SrHfCu8Ge2 (Cmmm): volume per atom against biaxial strain in the (010) plane

Target: volume per atom of SrHfCu8Ge2 (Cmmm) equal to 14.258 Å³ ± 0.020 Å³, varying the biaxial strain in the (010) plane. Method: PET-OMAD-S, run in UPET. Only the settings -2.4, -1.6, -0.8 and 0 % can be computed.

A first calculation at 0 % returns 14.501 Å³. It is known that stretching a crystal usually gives it more volume. With the present value too high, the next run uses −0.8 % and gives 14.378 Å³. Assuming a straight line through the last two results, the target lies near −1.58 %. The run is made at the closest available setting, −1.6 %, and gives 14.254 Å³. The tolerance is met, and no further runs are needed. The search took three runs.